The question here is at which share of Al replaced by Ga the lattice parameter a of ScAl2InN4 (Imma) reaches 6.1819 Å, within 0.0060 Å. Calculations with PET-MAD-S 1.6 in UPET are used to answer it. Runs are possible at 0, 25, 50, 75 and 100 % and at no other setting.

The search begins at 50 %. The result is 6.1325 Å. The result is too low. To see which way to move, a second run is made at 75 %, giving 6.1677 Å.

Going the same way, further than before, the run at 100 % gives 6.1981 Å. Since 75 % and 100 % are adjacent settings and their results enclose 6.1819 Å without meeting the tolerance, no setting satisfies the search. The nearest result, 6.1677 Å, belongs to 75 %. Linear interpolation between the two results suggests about 87 % for 6.1819 Å.